Which of 10 crystals of space group I4mm has a Debye temperature of 534 K within 10 K? Candidates are calculated one at a time with PET-OMat-S in UPET. Candidate mean nearest-neighbour distances from earlier calculations are tabulated below.

\begin{tabular}{lr}
\hline
candidate & mean nearest-neighbour distance (Å) \\
\hline
HfTiCrN3 & 2.06 \\
ZrHf2CN2 & 2.28 \\
Ti2NbCN2 & 2.12 \\
NiCu3Ru & 2.52 \\
TiAlCu & 2.61 \\
Hf2NbCN2 & 2.24 \\
Zr2NbCN2 & 2.25 \\
Fe4CoNi5Ru2 & 2.53 \\
ZrTiAl6 & 2.79 \\
NdIrGe3 & 2.59 \\
\hline
\end{tabular}

Guide for crystals of space group I4mm: a larger mean nearest-neighbour distance mostly means a lower Debye temperature, according to earlier results. TiAlCu is calculated first. Its Debye temperature is 461 K. To raise the value, a crystal with a smaller mean nearest-neighbour distance is taken: NiCu3Ru, at 2.52 Å. Its result is 363 K. The value for NiCu3Ru is further from the target than before, which the rule of thumb does not predict. Other factors besides the mean nearest-neighbour distance apply, and the search proceeds. To raise the value, a crystal with a smaller mean nearest-neighbour distance is taken: Zr2NbCN2, at 2.25 Å. Its result is 645 K. By a linear estimate from the last two results, the target lies at a mean nearest-neighbour distance near 2.36 Å. ZrHf2CN2, at 2.28 Å, is the closest remaining candidate and gives 535 K. This is the crystal sought, and the search ends.